### The biaxial strain in the (110) plane needed for a given volume per atom of TaRu (P4/mmm)

The aim is a volume per atom of 15.375 Å³ for TaRu (P4/mmm), within 0.020 Å³, by changing the biaxial strain in the (110) plane. Each setting was calculated with PBEsol, using VASP. Since the calculations can only be done at -1, 0, +1 and +2 %, the question really comes down to which of these settings gets closest.

I started at 0 %, which gives 15.493 Å³. The current result is too high, and stretching a crystal usually gives it more volume. Putting those two together, the next setting to try was -1 %. It gave 15.382 Å³. This is close enough to the target of 15.375 Å³, and the search ends after two runs.